The task is to find the biaxial strain in the (010) plane for which the mean nearest-neighbour distance of Si2Ge2SnC (Imm2) equals 2.145 Å, allowing 0.002 Å. Runs are done with PBE in VASP. Possible settings for the runs: -2.4, -1.2, 0, +1.2 and +2.4 % only.

Starting at 0 % gives 2.132 Å. +1.2 % next, because the value is too low and stretching a crystal usually moves its atoms apart. Result: 2.145 Å. That meets the target of 2.145 Å within tolerance. No further runs needed.